In this section, 13 crystals that contain zinc were searched for one with an effective electron mass of 0.385 mₑ to within 0.010 mₑ. The runs were made one after another with r2SCAN in VASP 6.6.1.

Values of the band gap, known for each candidate from earlier work, are given in the table below.

```
candidate            band gap (eV)
MgZn3Cd4Te5Se3 (Pm)          1.153
ZnAl2O4 (spinel)             4.777
MgZn3O4 (P3m1)               1.669
ZnCd4HgSe5S (P1)             0.887
Mg2Zn3Cd2HgTe8 (Cm)          1.365
ZnCd3Te2Se2 (Cm)             0.953
Zr2Zn4SiGeN8 (P1)            2.743
MgZn2PbTe4 (P-4m2)           1.054
ZnAg2SiTe4 (I-4)             1.060
HfZnN2 (R-3m)                1.978
ZnSiO3 (R3c)                 4.533
Zn2SiGeAs4 (Pc)              0.926
K2Zn6O7 (P4_2/mnm)           1.368
```

In choosing among the candidates, use was made of earlier results for crystals that contain zinc: those with a larger band gap had mostly shown a larger effective electron mass. The search began with MgZn3O4, which gave 0.244 mₑ. The value lay below the target. The next candidate therefore had a larger band gap: Zr2Zn4SiGeN8, with 2.743 eV, which gave 0.385 mₑ. It was thus the crystal that had been looked for, with a result matching the target of 0.385 mₑ.